This search looks for the biaxial strain in the (100) plane giving Si2GeN4 (P2_1/m) a mean nearest-neighbour distance of 1.762 Å, with a tolerance of 0.001 Å. Each run is a PBEsol calculation in VASP 6.6.1. We can run at -2.4, -1.2, 0, +1.2 and +2.4 % and at no other settings.

The first run, at -1.2 %, gives 1.741 Å. Current result too low. Physically, stretching a crystal usually moves its atoms apart. That points towards 0 %, which returns 1.749 Å.

A straight line through the last two runs reaches the target at about +1.9 %. The nearest setting available is +2.4 %, which gives 1.763 Å. That is near enough to 1.762 Å. Search finished after three runs.